### Selection of a crystal with a given formation energy from crystals that contain bromine

Target: formation energy of -0.17 eV/atom, tolerance 0.03 eV/atom. Candidates: 9 crystals that contain bromine. Method: PBE+D3(BJ). Program: VASP. Calculations are made one candidate at a time.

The following table gives the mean atomic mass of every candidate, which is available in advance.

| candidate | structure | mean atomic mass (u) |
|---|---|---|
| AlCuBr4 | Cmmm | 68.4 |
| ZnCdBr4 | C2/m | 82.9 |
| CdHgBr4 | C2/m | 105.4 |
| Bi7Br3 | C2/m | 170.3 |
| K2Na2Br2O | I4/mmm | 42.9 |
| ScNbP2Br2 | Pm | 59.9 |
| NbSeSBr2 | Cm | 72.7 |
| MoPBr | R3m | 68.9 |
| AuAsPBr | R3m | 95.7 |

Selection rule, valid for crystals that contain bromine: a higher mean atomic mass mostly indicates a higher formation energy, according to earlier results.

For CdHgBr4, the first crystal calculated, the formation energy comes out as -0.85 eV/atom. To raise the result, Bi7Br3 is chosen, whose mean atomic mass is higher (170.3 u). Its value is -0.19 eV/atom. Bi7Br3 meets the target with -0.19 eV/atom. The search required two runs.